**Finding the biaxial strain in the (100) plane at which Ge2TeS (Cm) reaches a given density**

Consider Ge2TeS (Cm). Calculations with LDA in Quantum ESPRESSO are used to find the biaxial strain in the (100) plane at which its density equals 5.826 g/cm³, to within 0.006 g/cm³. The setting cannot be varied freely here, because results can be obtained at -2.25, -1.5, -0.75 and 0 % and at no other values.

We begin at 0 % and obtain 5.706 g/cm³. So far the value is too low. Since stretching a crystal usually lowers its density, the next setting should lie on the side that corrects this, and we therefore try -0.75 %, which gives 5.746 g/cm³. If the last two results are joined by a straight line, the target falls at about -2.25 %. We calculate at -2.25 %, the available setting nearest to it, and get 5.827 g/cm³. The result is within the tolerance of the target, so we stop here, having made three runs.